The question is at which share of Ga replaced by Al the mean nearest-neighbour distance of GaN (wurtzite) reaches 1.9121 Å, within 0.0030 Å. Calculations with MACE-MPA-0 in MACE answer it. Runs are available only at 0, 12.5, 50, 75 and 100 %.

Starting at 12.5 %, the calculation gives 1.9430 Å. The value exceeds the target. With only one run the direction is unclear. At 50 %, the second run gives 1.9179 Å. The value moved toward the target but fell short. So the next run goes further, to 75 %. It gives 1.9114 Å. The search finished after three runs. The last result is within the tolerance. An exact value of 1.9121 Å would lie at about 72.3 %, by interpolation between the runs.